# Share of Zn replaced by Be and the lattice parameter a of ZnSe (zinc blende)

The share of Zn replaced by Be is varied until the calculated lattice parameter a of ZnSe (zinc blende) comes within 0.030 Å of 5.367 Å. All runs use PBEsol in the unnamed code. Calculations can be carried out only at the following settings: 0, 25, 50, 75 and 100 %.

The first run, at 75 %, gives 5.259 Å. This value is too low, and a single run does not show which way to go. A second run is therefore made at 100 %, giving 5.129 Å. A straight line through the last two runs reaches the target at about 54 %. The nearest available setting, 50 %, gives 5.384 Å. This satisfies the tolerance. In total the search comprised three runs.